Among 8 crystals that contain aluminium, we seek one with a degree of spin polarisation near the Fermi level of 39 %, allowing a deviation of 2 %. Each candidate is calculated separately with PBE, using Quantum ESPRESSO. The crystal structures used here had already been relaxed with PBEsol before these calculations were run. For every candidate, the mean atomic mass is known in advance and is listed in the following table.

| candidate | mean atomic mass (u) |
|---|---|
| TiAlCoRh (Pmmm) | 59 |
| AlCoNi (P3m1) | 48 |
| AlFe4Pd2Bi (R3m) | 84 |
| AlCoCu (Pmmm) | 50 |
| AlFe3Ge (Pm-3m) | 53 |
| AlCo2Ir (Immm) | 84 |
| ScTiAl2O6 (R3) | 24 |
| Al3CoPt4 (P3m1) | 115 |

The choice of candidates followed a trend seen in earlier results for crystals that contain aluminium, where a higher mean atomic mass mostly comes with a lower degree of spin polarisation near the Fermi level. The first candidate is TiAlCoRh, which gives 23 %. That result is too low, so the next candidate is a crystal with a lower mean atomic mass: AlCoNi, whose mean atomic mass is 48 u. It gives 37 %. This crystal is the one that was looked for, and the search stopped here.